The aim is to find the pressure at which Mg2IBr3 (P3m1) has a density of 4.098 g/cm³, to within 0.020 g/cm³. Each trial setting is calculated with PBE+D3(BJ) using VASP. Runs are available at 0, 1, 2 and 3 GPa and at no other settings.

The first run, at 1 GPa, gives 4.286 g/cm³.

The value obtained so far is too high. Since pressure raises the density, the next run uses 0 GPa, which gives 4.090 g/cm³.

That is within the tolerance, and the search stops here, after two runs in total.